The aim is to find the biaxial strain in the (010) plane at which the volume per atom of PdS2 (Pbca) reaches 18.34 Å³, within 0.05 Å³. Calculations with PBE+D3(BJ) in VASP answer this. Runs were possible only at the settings -0.8, 0, +0.8 and +1.6 %.

At 0 %, the calculation yields 18.23 Å³. The result so far is too low. It is known that stretching a crystal usually gives it more volume. The next run therefore uses +0.8 %. It gives 18.47 Å³. The search ends without a match. The target of 18.34 Å³ lies between the results for 0 % and +0.8 %. Neither result is within the tolerance. The best available setting is 0 %, which gives 18.23 Å³. Linear interpolation places the target near +0.37 %.